To find which of 12 crystals of space group Cm that contain oxygen has an effective electron mass of 0.51 mₑ, within 0.02 mₑ, we run r2SCAN calculations in VASP 6.6.1 on one candidate at a time. The structures themselves were relaxed with PBE, not with the method used for the values. Each candidate's band gap is known from earlier calculations and is shown below.

```
candidate	band gap (eV)
HfSi2SnO8	3.4
Mg2ScGa3O8	3.1
Y2SiGeO7	5.0
MgGeO3	0.5
In2GeSnO7	2.1
MgBeO2	5.0
MgZn2Cd3O6	0.7
In2SiGeO7	2.9
HfSiGeSnO8	2.8
Na3LiC2O6	4.4
ZrTi5N4O6	2.0
MgZn3Cd2O6	1.0
```

Earlier results show a rule for crystals of space group Cm that contain oxygen: if the band gap is larger, the effective electron mass is mostly larger too. The choice follows this rule.

The first candidate is Na3LiC2O6, with an effective electron mass of 0.66 mₑ. Too high. We pick a crystal with a smaller band gap, HfSi2SnO8 (3.4 eV), and get 0.50 mₑ. That matches 0.51 mₑ closely enough, and we have found our crystal.